Find the biaxial strain in the (0001) plane for which the minimum direct gap of MgGeN2 (R3m) equals 1.052 eV, within 0.020 eV. The calculations use LAK and run in VASP 6.6.1. Calculations are available only at -2, -1, 0, +1 and +2 %.

We start at +2 %. The result is 0.579 eV. The first run used a setting at one end of the range, and its value is too low. Only settings on one side remain. The next run uses +1 %. It gives 0.697 eV. A straight line through the last two runs reaches the target at about -2.0 %. The nearest setting available is -2 %. It gives 1.048 eV. That is within the tolerance, and no further run is needed.